Which of 11 films that contain tin has a surface energy of 1.093 J/m² within 0.040 J/m²? The surface energy is calculated with PET-OMat-S in UPET, one candidate at a time. The mean nearest-neighbour distance of each candidate, known from earlier calculations, is listed below.

| candidate | crystal structure | film | mean nearest-neighbour distance (Å) |
|---|---|---|---|
| SnPb2Te2Se(10-10) | P-3m1 | 11.8 Å | 3.0171 |
| SnSb(100) | I-4m2 | 9.1 Å | 3.0352 |
| Li2AgSn(110) | Heusler | 6.9 Å | 2.7498 |
| LaCu2Sn2(100) | P4/nmm | 6.7 Å | 2.7290 |
| CoPdSn2(10-10) | P-3m1 | 3.4 Å | 2.5615 |
| Ge4SnTe4S(11-20) | R3m | 8.4 Å | 2.7286 |
| Mo3Sn(0001) | P6_3/mmc | 9.3 Å | 2.6848 |
| Li2Sn5(100) | P4/mbm | 5.1 Å | 2.9405 |
| SnPbSeS(11-20) | R3m | 8.5 Å | 2.7205 |
| LiNi2Sn(110) | Heusler | 6.4 Å | 2.4846 |
| AgAuPdSn(100) | Pmn2_1 | 9.4 Å | 2.8544 |

The choice uses the trend found earlier for films that contain tin: a larger mean nearest-neighbour distance mostly comes with a lower surface energy. We start with CoPdSn2(10-10), whose surface energy comes out as 0.978 J/m². Since the result is too low, we turn to a smaller mean nearest-neighbour distance and take LiNi2Sn(110) (2.4846 Å). It gives 1.075 J/m². It is thus the crystal sought, identified after two runs.